At which share of Cd replaced by Zn does the mean nearest-neighbour distance of Cd4TeSeS2 (Pm) reach 2.393 Å, within 0.010 Å? This is answered here by calculations with r2SCAN in VASP. Keep in mind that runs exist only for 0, 37.5, 50, 75 and 100 %, so the answer must be one of these settings.

At 37.5 %, the starting point, the result is 2.468 Å. Since the result is too high and a single run gives no direction, the next calculation is at 0 %. The result is 2.598 Å. The last two results, joined by a straight line, reach the target at about 59 %. Taking the nearest available setting, 50 %, gives 2.459 Å. Drawing a straight line through the last two points gives about 74 % for the target. The nearest setting we can use is 75 %. It gives 2.427 Å. The value came closer to the target but did not reach it, so the next run is at 100 %, further along. The result is 2.387 Å. That result is close enough to the target of 2.393 Å, and no further runs are needed.

The complete set of runs described here is given in the table that follows, in chronological order.

```
share replaced (%)  mean nearest-neighbour distance (Å)
37.5                                              2.468
0                                                 2.598
50                                                2.459
75                                                2.427
100                                               2.387
```